Sought among 10 germanium-doped crystals: a change in volume per atom of -0.365 %, within 0.090 %. Candidates are calculated one at a time with r2SCAN in VASP.

Known distances to the site's neighbours of the candidates, taken from earlier calculations, are listed below.

<table>
<tr><th>candidate</th><th>crystal structure</th><th>defect</th><th>mean distance to neighbours (Å)</th></tr>
<tr><td>TiAl</td><td>P4/mmm</td><td>Ge-doped, cell of 32 atoms</td><td>2.821</td></tr>
<tr><td>SrSiO3</td><td>cubic perovskite</td><td>Ge-doped, cell of 40 atoms</td><td>1.899</td></tr>
<tr><td>AlAgO2</td><td>Pna2_1</td><td>Ge-doped, cell of 32 atoms</td><td>1.761</td></tr>
<tr><td>La3Al11</td><td>Immm</td><td>Ge-doped, cell of 28 atoms</td><td>3.102</td></tr>
<tr><td>AlIn2N3</td><td>P3m1</td><td>Ge-doped, cell of 24 atoms</td><td>2.008</td></tr>
<tr><td>Ga2In3As5</td><td>R3m</td><td>Ge-doped, cell of 30 atoms</td><td>2.497</td></tr>
<tr><td>Al4InAs2P3</td><td>Imm2</td><td>Ge-doped, cell of 30 atoms</td><td>2.433</td></tr>
<tr><td>AlInP2</td><td>I-42d</td><td>Ge-doped, cell of 32 atoms</td><td>2.468</td></tr>
<tr><td>GaAlN2</td><td>P3m1</td><td>Ge-doped, cell of 32 atoms</td><td>1.967</td></tr>
<tr><td>In6As5P</td><td>P3m1</td><td>Ge-doped, cell of 48 atoms</td><td>2.506</td></tr>
</table>

In earlier results for germanium-doped crystals, distances to the site's neighbours and changes in volume per atom mostly move in opposite directions: a larger distance to the site's neighbours usually means a smaller change in volume per atom. This guides the choice.

For Ge-doped AlAgO2, the first candidate, change in volume per atom is 1.837 %. Above the target, so a larger distance to the site's neighbours is tried next. Ge-doped TiAl, at 2.821 Å, gives -0.374 %. This crystal is the one looked for, and the search ends here.